# A target ionisation energy among films that contain magnesium

We search 12 films that contain magnesium for an ionisation energy of 6.88 eV. The tolerance is 0.10 eV. Candidates are calculated one at a time with TASK in VASP. Structure relaxation was done separately, with HSE06.

The following table lists the band gap of the candidates. All values come from earlier calculations.

| candidate | crystal structure | film | band gap (eV) |
|---|---|---|---|
| Mg2CdSe3(010) | Cc | 12.7 Å | 3.79 |
| MgSiO3(110) | Cmcm | 10.3 Å | 5.59 |
| MgS(11-20) | wurtzite | 18.1 Å | 5.89 |
| SrMg2As2(11-20) | P-3m1 | 17.6 Å | 2.64 |
| MgSn2Pb2Se5(100) | Imm2 | 8.3 Å | 1.86 |
| BaMg2As2(11-20) | P-3m1 | 13.4 Å | 2.45 |
| MgTe(11-20) | NiAs type | 8.4 Å | 3.86 |
| MgNiO3(0001) | R-3 | 4.5 Å | 1.80 |
| MgSnPbSe3(11-20) | P3m1 | 4.1 Å | 3.12 |
| Mg3N2(10-10) | P6_3/mmc | 12.0 Å | 1.41 |
| MgGeO3(10-11) | R-3 | 12.3 Å | 4.46 |
| Sr2MgSb2(110) | Cmc2_1 | 9.2 Å | 1.84 |

Earlier results on films that contain magnesium help here. Where the band gap is larger, the ionisation energy is mostly higher. The next candidate is chosen on this basis.

We calculate MgSnPbSe3(11-20) first. Its ionisation energy is 5.24 eV. The last result is too low. So the next candidate has a larger band gap: MgGeO3(10-11), at 4.46 eV. It gives 6.06 eV. Drawing a straight line through the last two results gives about 5.80 eV for the band gap. Of those left, MgS(11-20) (5.89 eV) is nearest: 6.90 eV. MgS(11-20) meets the target, with 6.90 eV. The search took three runs.